Here is how I looked for the pressure that brings the bulk modulus of KYS2 (R-3m) to 64.85 GPa, within 1.00 GPa. All runs used PBEsol in Quantum ESPRESSO. The setup allows runs at 0, 2, 4 and 6 GPa, but not at any other setting.

At 0 GPa, the first result was 47.33 GPa. After the first result came back too low at an end of the range, the search could only go one way. 4 GPa was next in line and returned 64.92 GPa. Since that falls inside the tolerance, no further runs were needed. In total it took two runs.